### Finding the biaxial strain in the (001) plane that brings MnFe2Co8Ni (Cmm2) to a chosen volume per atom

To find where the volume per atom of MnFe2Co8Ni (Cmm2) comes to 10.819 Å³, within 0.020 Å³, we vary the biaxial strain in the (001) plane and calculate each setting with PBE in VASP. Only the settings -3.6, -2.4, -1.2 and 0 % are available for calculation.

We start at 0 % and obtain 11.188 Å³.
The current value is too high. It is known that stretching a crystal usually gives it more volume, so the search shifts to -2.4 % and finds 10.961 Å³.
A straight line through the last two runs reaches the target at about -3.9 %. The nearest available setting is -3.6 %, and it gives 10.833 Å³.
This one is within the tolerance, and the search finishes.